Question: which of 14 films with (11-20) faces that contain germanium has an electron affinity of 3.23 eV, within 0.04 eV? Electron affinity was calculated one candidate at a time with PBE in SIESTA 5.4.2. Known band gaps from earlier calculations, per candidate:

| candidate | crystal structure | film | band gap (eV) |
|---|---|---|---|
| Ge2PbTe3(11-20) | – | 13 Å, Pb at the surface | 0.549 |
| SiGe(11-20) | R-3m | 4.0 Å, H-capped | 2.136 |
| SnGeSiC(11-20) | R3m | 3.7 Å | 0.830 |
| Ge4SnTe4S(11-20) | R3m | 4.2 Å | 0.840 |
| SiGePbC(11-20) | R3m | 3.9 Å | 0.815 |
| Ge3C(11-20) | R3m | 3.7 Å | 0.444 |
| SiGe2C(11-20) | P3m1 | 7.2 Å | 0.207 |
| Li2CdSiGe2(11-20) | R3m | 4.3 Å | 0.484 |
| SiGe2Sn(11-20) | R3m | 8.4 Å, H-capped | 1.043 |
| Si2GeSn(11-20) | R3m | 6.2 Å, H-capped | 1.488 |
| Ge2SnTe3(11-20) | – | 13 Å, Sn at the surface | 0.233 |
| GeTe(11-20) | – | 13 Å, Ge at the surface | 0.706 |
| Si2GeC(11-20) | P3m1 | 7.1 Å | 0.359 |
| SiGe3(11-20) | R3m | 6.0 Å, H-capped | 1.458 |

Earlier results for films with (11-20) faces that contain germanium show that those with a larger band gap mostly have a smaller electron affinity. That guides the choice here. First candidate: SiGePbC(11-20), with an electron affinity of 3.78 eV. Too high. Moving to a larger band gap, I ran Si2GeSn(11-20) (band gap 1.488 eV) and got 3.25 eV. That is close enough to 3.23 eV to be within the tolerance, so this crystal is the one sought.